Which of the crystals of space group Imm2 comes closest to the target transverse speed of sound

We set out to find which of 11 crystals of space group Imm2 has a transverse speed of sound of 2.335 km/s, within 0.090 km/s, calculating the transverse speed of sound with r2SCAN in the unnamed plane-wave code for one candidate at a time. Below, each candidate appears with its mean atomic mass, which was available from the outset.

| candidate | mean atomic mass (u) |
|---|---|
| Ga2InN3 | 49 |
| Al3AsP2 | 36 |
| Cu2GeTe3 | 97 |
| Na2LiLu3Rh3Sb3 | 104 |
| TaNbBi2 | 173 |
| Mg3SeS2 | 36 |
| In3AsP2 | 80 |
| Ga3AsP2 | 58 |
| TaNbSb2 | 129 |
| ZnHg2Te3 | 142 |
| In2AuSb3 | 132 |

Earlier results for crystals of space group Imm2 show that those with a higher mean atomic mass mostly have a lower transverse speed of sound, and this was used to guide the choice of candidates.

The first candidate was Ga2InN3, whose transverse speed of sound came out as 3.692 km/s. This is too high, so we turned next to a crystal with a higher mean atomic mass, namely Na2LiLu3Rh3Sb3, whose mean atomic mass is 104 u. It gave 2.296 km/s. This is the crystal that was sought, so the search ended here after two runs.